# Strain normal to the plane of Na3ClO (Pm-3m) as a function of biaxial strain in the (001) plane

Calculations with LDA, performed in VASP, are used to determine the biaxial strain in the (001) plane at which Na3ClO (Pm-3m) attains a strain normal to the plane of 0.7 %, within 0.1 %. Calculations can be carried out only at the following settings: -2, -1, +1 and +2 %.

A first calculation at −1 % gives a value of 0.4 %. At this stage the result was too low. It is known that a crystal that is stretched in a plane usually gets thinner across it. Accordingly, the search moved to −2 %, where the calculated value was 0.8 %. This result lies within the tolerance, and the search ended. Interpolation between the runs places exactly 0.7 % at about −1.75 %.